The target is a lattice parameter a of 4.9040 Å ± 0.0050 Å for ZrO2 (P4_2/mnm). The share of O replaced by F is varied and each setting is evaluated with SevenNet-0+D3(BJ) in SevenNet. Calculations are available only at the following settings: 0, 6.25, 12.5 and 25 %.

At 12.5 %, the initial calculation yields 4.9366 Å.

Too high. To determine the trend, a second run is made at 0 %, yielding 4.9056 Å. This lies within the tolerance, and the search ends.